The task is to find which of 12 crystals of space group I4/mmm has an effective electron mass of 0.22 mₑ, give or take 0.02 mₑ. Each candidate is calculated in turn with PBE, using CP2K.

For each of the candidates, the band gap is known from previous calculations:

```
candidate       band gap (eV)
Na2HgO2                 1.660
MgSc2O4                 2.469
Cs4CaSn2PbBr12          1.344
Lu2MgO4                 3.075
Ba4ZrHfTi2O12           2.157
Sr2SnO4                 2.248
Li2MgSb2O7              0.673
Na2HgSe2                0.999
Na2HgS2                 1.503
Y2Sc2InN5               0.311
Sr3Hf2O7                3.673
NaAgSe                  1.451
```

For crystals of space group I4/mmm, earlier results suggest a useful rule: where the band gap is larger, the effective electron mass is mostly larger too. This helps decide which candidate to try.

The calculation for Li2MgSb2O7, the first candidate, gives 0.31 mₑ. The last result lies above the target, which calls for a smaller band gap. The candidate Y2Sc2InN5, at 0.311 eV, yields 0.21 mₑ. The target of 0.22 mₑ has now been reached closely enough, and this crystal ends the search after two runs.